This experiment determines, with MACE-MPA-0 in MACE 0.3.16, the biaxial strain in the (111) plane at which CeN (rock salt) has a volume per atom within 0.020 Å³ of 15.944 Å³. No setting other than -1, -0.5, 0, +0.5 and +1 % can be used in the runs.

An initial run at 0 % returns 16.055 Å³. At this stage the result is too high, and stretching a crystal usually gives it more volume. Setting -0.5 % is therefore run next. It gives 15.955 Å³. This meets the target of 15.944 Å³ within the tolerance, and the search stops here.